### Matching a wanted minimum direct gap within crystals with the wurtzite structure

The aim is to find which of 9 crystals with the wurtzite structure has a minimum direct gap of 5.6 eV to within 0.1 eV. Candidates are taken one at a time and calculated with HSE06 in VASP 6.6.1. Structural relaxation was done beforehand with PBEsol. The mean atomic mass is known beforehand for all candidates and is given in the following table.

```
candidate  mean atomic mass (u)
SiC                       20.05
GaP                       50.35
AlN                       20.49
AlP                       28.98
CdO                       64.20
InP                       72.90
ZnTe                      96.49
AlAs                      50.95
BP                        20.89
```

In crystals with the wurtzite structure, as earlier results show, the minimum direct gap mostly decreases as the mean atomic mass becomes higher. This served as our guide in the search. We start with InP, which gives 1.5 eV. The last result falls short, so we go to AlN, where the mean atomic mass is lower (20.49 u). The calculation gives 5.6 eV. That matches the target of 5.6 eV, and the search stops after two runs.